This entry documents a search for the biaxial strain in the (001) plane at which TiN (rock salt) attains a volume per atom of 9.360 Å³ (tolerance 0.030 Å³), using PBE in GPAW 26.7.0. Results exist for the settings -2, -1, 0, +1 and +2 % only. Intermediate settings were not computed.

The search begins at 0 %, where the result is 9.603 Å³. As stretching a crystal usually gives it more volume, and the value obtained so far was too high, the search continued with -1 %. The result was 9.450 Å³. From the last two points, a linear estimate puts the target at roughly -1.6 %. The nearest setting is -2 %, where the result is 9.301 Å³. The search ends without a match. Settings -2 % and -1 % are neighbours, and their results bracket 9.360 Å³, yet both fall outside the tolerance. Linear interpolation places the target at roughly -1.6 %. The nearest result is that of -2 %, namely 9.301 Å³.

A complete list of the runs described above follows, arranged in the order of execution.

| strain (%) | volume per atom (Å³) |
|---|---|
| 0 | 9.603 |
| -1 | 9.450 |
| -2 | 9.301 |